At which strain along [0001] under uniaxial stress does the transverse strain of Ge7Pb (P3m1) reach -0.174 %, within 0.040 %? Runs with PBE in GPAW 26.7.0 answer this. The available settings are -2, -1, +1 and +2 %. No other setting can be run.

Starting at -2 %, the result is 0.437 %. It is known that a crystal that is stretched in one direction usually shrinks across it. Because the current value is too high, the next run used +1 % and obtained -0.158 %. That result is within the tolerance, and the search stops after two runs.